Question: which of these 9 crystals of space group R3 reaches an effective electron mass of 0.727 mₑ, within 0.040 mₑ? I answer it by calculating candidates one by one with PBEsol in VASP.

The table below shows the minimum direct gap for every candidate, taken from earlier calculations.

```json
[
  {"candidate": "Al3GaS6", "minimum direct gap (eV)": 2.1},
  {"candidate": "Sc3AlO6", "minimum direct gap (eV)": 4.4},
  {"candidate": "ZnIn2SnO6", "minimum direct gap (eV)": 1.2},
  {"candidate": "Li2TaVS6", "minimum direct gap (eV)": 0.5},
  {"candidate": "Ag3SBr", "minimum direct gap (eV)": 0.8},
  {"candidate": "K6NbVSe8", "minimum direct gap (eV)": 1.3},
  {"candidate": "In2CdGeO6", "minimum direct gap (eV)": 1.2},
  {"candidate": "Lu3GaO6", "minimum direct gap (eV)": 3.7},
  {"candidate": "NaTiSnBiO6", "minimum direct gap (eV)": 2.5}
]
```

Earlier results for crystals of space group R3 show that those with a larger minimum direct gap mostly have a larger effective electron mass. I use this to choose the next candidate. First I calculate Li2TaVS6: 0.491 mₑ. To bring the value up I need a larger minimum direct gap, so I calculate ZnIn2SnO6 (1.2 eV) and find 0.167 mₑ. The value for ZnIn2SnO6 moved the wrong way. The minimum direct gap is clearly not the only thing that counts, and I continue. Since that falls short, I pick Al3GaS6, with the larger minimum direct gap of 2.1 eV. Its result is 0.720 mₑ. The result is within the tolerance, so this is the crystal I wanted.